The search covers 10 crystals of three elements, looking for a minimum direct gap of 4.42 eV within 0.10 eV, and each candidate is calculated individually with PBE in CP2K 2026.2. Before these calculations, all structures had been relaxed with r2SCAN.

The mean atomic mass is already known for every candidate and is listed below.

```
candidate	mean atomic mass (u)
LaSO (Cmce)	62
ScNiSb (half-Heusler)	75
AgGaS2 (I-42d)	60
AgNbO3 (R3c)	50
Ba2PbO4 (Pbam)	78
Mg2SiO4 (Pnma)	20
Si2Ge3Sn (I-4m2)	65
SiGeO4 (P2_1)	27
AlIn2N3 (C2/m)	50
LaAlO3 (R-3c)	43
```

Earlier results for crystals of three elements show that those with a higher mean atomic mass mostly have a smaller minimum direct gap, which helps guide the choice of the next candidate.

The search begins with Ba2PbO4, for which the minimum direct gap is 1.65 eV. As the result lies below the target, the search continues with LaAlO3, where the mean atomic mass is lower at 43 u, and obtains 3.86 eV. The value falls short, so the next choice is SiGeO4, whose mean atomic mass of 27 u is lower. Its result is 4.48 eV. That matches the target of 4.42 eV, and the search ends after three runs.